This search covers 13 crystals of space group I4/mmm. The aim is a density of 22.684 g/cm³, with a tolerance of 0.300 g/cm³, and the density is computed with LDA in GPAW for one candidate at a time.

Below is the mean atomic mass of each candidate, which is available before any of the new calculations.

| candidate | mean atomic mass (u) |
|---|---|
| C | 12.0 |
| Hf2N2O | 80.2 |
| HgSe | 139.8 |
| Ca2GeO4 | 31.0 |
| Ir | 192.2 |
| LuRu2Si2 | 86.7 |
| Bi2SeO2 | 105.8 |
| MnSi2 | 37.0 |
| Nb | 92.9 |
| NbAl3 | 43.5 |
| LaNi2Si2 | 62.5 |
| GaSe | 74.3 |
| Ca2As | 51.7 |

We let earlier results guide the search. For crystals of space group I4/mmm, those with a higher mean atomic mass have mostly shown a higher density. The first candidate is HgSe, and its density comes out as 10.373 g/cm³. The target lies higher, so we went to a crystal with a higher mean atomic mass: Ir, at 192.2 u, which gives 22.514 g/cm³. This crystal is the one we were looking for, so the search stops here.